## Finding the share of Mo replaced by Ta at which Mo4Se5S3 (single layer) reaches a given formation energy

To find the share of Mo replaced by Ta that gives Mo4Se5S3 (single layer) a formation energy of -0.7810 eV/atom within 0.0080 eV/atom, I ran PET-OMat-S calculations in UPET 0.3.1. The setup allows runs at 0, 25, 50, 75 and 100 % and at no other settings.

At 50 %, the first run gives -0.8348 eV/atom.

The value lies below the target. To learn which way to go, a second run was made at 25 %, giving -0.8045 eV/atom.

Drawing a straight line through the last two results puts the target near 6 %. I ran the nearest setting, 0 %, and got -0.7665 eV/atom.

No setting reaches the target of -0.7810 eV/atom within the tolerance. The target lies between the results for 0 % and 25 %, which are neighbouring settings, but neither result is close enough. The closest is 0 %, at -0.7665 eV/atom. A straight line between the two results reaches -0.7810 eV/atom at about 10 %.